**Tuning the minimum direct gap of BaCaHf2O6 (Pm) by strain along [010] under uniaxial stress**

Target: a minimum direct gap of 5.55 eV for BaCaHf2O6 (Pm), within 0.01 eV. Variable: strain along [010] under uniaxial stress. Method: HSE06@PBE in GPAW. The crystal structures were relaxed beforehand with a different method, PBEsol. Only the following settings are available: 0, +0.75, +1.5 and +2.25 %.

At 0 %, the first run gives 5.69 eV.

The first run used a setting at one end of the range. Its result was too high. Only settings on one side remain. The next run uses +1.5 % and gives 5.60 eV.

From the last two runs, a straight line puts the target at about +2.33 %. At +2.25 % the value is 5.54 eV.

This lies within the tolerance. The search ends.